**Screening films with (001) faces for a particular ionisation energy**

Among 13 films with (001) faces, the search is for a crystal with an ionisation energy of 7.4 eV, allowing 0.1 eV. Each candidate's ionisation energy is computed in turn with PBEsol in GPAW.

Previous calculations have established the mean nearest-neighbour distance of all the candidates, which are summarised in the table below.

```
candidate     crystal structure                               film  mean nearest-neighbour distance (Å)
Cs2KI3(001)                   –            10 Å, Cs at the surface                               3.5022
LuVO4(001)               I4_1/a                              8.2 Å                               1.8055
SiGe2Cl(001)                  –  10 Å, H-capped, Cl at the surface                               2.2593
MgSn2O5(001)               Cmcm                             10.2 Å                               1.9851
CaSe(001)             rock salt                             11.8 Å                               2.9066
ZrHfO4(001)                P2_1                              5.2 Å                               1.9755
NaBr(001)             rock salt                             14.8 Å                               2.9371
Ca3AsN(001)                Pnma                              6.6 Å                               2.4088
Ge2SnO6(001)               C2/c                              8.0 Å                               1.8262
SrWO4(001)               I4_1/a                              5.9 Å                               1.8979
PbSe(001)             rock salt                              6.2 Å                               2.7903
BiS2(001)                  C2/m                             22.0 Å                               2.4392
SiGe2Br(001)                  –  10 Å, H-capped, Br at the surface                               2.3382
```

In films with (001) faces, as earlier calculations show, a larger mean nearest-neighbour distance mostly coincides with a lower ionisation energy. The search takes this tendency as its guide. The search starts with MgSn2O5(001), which gives 6.6 eV. Since the value is too low, the next candidate should have a smaller mean nearest-neighbour distance. LuVO4(001), with 1.8055 Å, gives 7.4 eV. That matches the target of 7.4 eV, so this crystal is the one being looked for.